## Search among crystals that contain bismuth for a target density

Which of 16 crystals that contain bismuth has a density of 4.30 g/cm³, within 0.20 g/cm³? The density is calculated for one candidate at a time, with PBE in the unnamed code.

Known values of the mean atomic mass for the candidates are given in the following table.

```
candidate  structure  mean atomic mass (u)
BiP        rock salt                   120
ReBiH4         F-43m                    67
Bi2Br3          R-3c                   132
Bi3H8           P4mm                    58
Si3Bi2Te2       P6mm                   108
SnBi2O          Cmmm                   138
TaBiS3          R-3c                    97
Cs2NaBiF6      Fm-3m                    61
BiSbS4        I4_1/a                    76
BiS             Cmcm                   121
MoBi       rock salt                   152
GaBiP4         F-43m                    67
Ge2Bi2S        P-3m1                   119
Bi3H2         P4/mmm                   126
TaBi3O7           Cm                    84
RuBi       CsCl type                   155
```

The choice was guided by earlier results for crystals that contain bismuth, in which the density is mostly higher where the mean atomic mass is higher.

The first candidate is ReBiH4, and its density comes out as 10.79 g/cm³. A crystal with a lower mean atomic mass is required, as the last value is too high. Bi3H8, whose mean atomic mass is 58 u, yields 4.17 g/cm³. The target 4.30 g/cm³ is thereby met, so this crystal was taken as the one looked for.